# Finding a crystal with a wanted mean nearest-neighbour distance among crystals of space group P3m1

We searched 13 crystals of space group P3m1 for a mean nearest-neighbour distance of 2.502 Å within 0.030 Å, calculating one candidate at a time with r2SCAN+rVV10 in VASP 6.6.1. The mean atomic mass is already known for all candidates:

```
candidate   mean atomic mass (u)
Ta2Si4GeC5                 50.58
TaMoTeSe3                 106.90
GaAlN2                     31.18
Al2GaAs3                   58.08
HfTeS                     112.72
NiH2O2                     18.54
ScGeBi3Se7                108.11
YGa2BN4                    36.90
PtTeO                     112.89
HfWTe2Se2                 129.25
GaInP2                     61.62
Ga3InAsP3                  61.48
SiGe5                      65.21
```

Earlier results for crystals of space group P3m1 show that those with a higher mean atomic mass mostly have a larger mean nearest-neighbour distance, which guides the choice. The search begins with ScGeBi3Se7, at 2.800 Å. Too high. Next is TaMoTeSe3, with the lower mean atomic mass of 106.90 u, giving 2.599 Å. Above the target, hence SiGe5 next, whose mean atomic mass of 65.21 u is lower. Result: 2.424 Å. No untried candidate has a mean atomic mass between 65.21 u and 106.90 u, the range indicated by the results and the search rule. The search therefore ends after three runs without a match, with SiGe5 closest at 2.424 Å.